**The share of Ga replaced by In at which AlGa3S6 (R3) reaches a target lattice parameter a**

To find the share of Ga replaced by In giving AlGa3S6 (R3) a lattice parameter a of 6.45 Å (tolerance 0.02 Å), a series of PBEsol calculations was carried out in VASP 6.6.1. Calculations are available only at 0, 33.3, 66.7 and 100 %.

At 66.7 %, the first calculation gives 6.33 Å. The value is below the target. One run alone does not indicate the direction, so a second is made at 0 %, giving 6.10 Å. The change was in the wrong direction. At 100 %, on the opposite side, the result is 6.44 Å. That is close enough to the target of 6.45 Å, and the search stops after three runs.